Which of 14 crystals that contain gallium has a minimum direct gap of 3.45 eV, within 0.10 eV? The minimum direct gap is calculated with SCAN in GPAW 26.7.0, one candidate at a time. Geometries: relaxed earlier with r2SCAN.

Already available for all candidates is the mean atomic mass:

```
candidate	structure	mean atomic mass (u)
GaBP2	P3m1	35.6
Al2GaAs3	P3m1	58.1
GaInS2	I222	62.2
Zn2Ga3InO8	R-3m	41.6
GaInN2	P3m1	53.1
ScGaN2	P3m1	35.7
Al2Ga3InP6	P3m1	47.0
LuGaO3	R3m	58.5
GaAlN2	I-42d	31.2
GaAlN2	P3m1	31.2
Al3GaH12	R-3m	10.2
GaAlAs2	P-4m2	61.6
Li2GaInS4	I-42m	40.8
Ga3InP4	P3m1	56.0
```

For crystals that contain gallium, a higher mean atomic mass has mostly been found together with a smaller minimum direct gap in earlier results. The next candidate was selected on this basis.

The first candidate is GaInS2. Its minimum direct gap comes out as 0.37 eV. Too low. Next is GaAlN2 (I-42d), whose mean atomic mass is lower (31.2 u). Result: 3.49 eV. The crystal sought is therefore this one. No further candidates were examined.